### Finding the biaxial strain in the (10-10) plane at which Co5Ir5Ru2 (P3m1) reaches a given maximum atomic spin moment

Exercise: at which biaxial strain in the (10-10) plane does the maximum atomic spin moment of Co5Ir5Ru2 (P3m1) reach 1.74 μB, within 0.01 μB? We answer this with PBEsol calculations in the unnamed plane-wave code. Consider only 0, +1, +2 and +3 %, since runs at any other setting are not possible here.

We begin at 0 % and obtain 1.60 μB. The first value is too low, and it was obtained at an end of the range. Only one direction is left. Setting +1 % gives 1.67 μB. Drawing a straight line through the last two results puts the target near +2.0 %. The closest setting available is +2 %. It gives 1.74 μB. Since this agrees with the target 1.74 μB within the tolerance, the search stops here.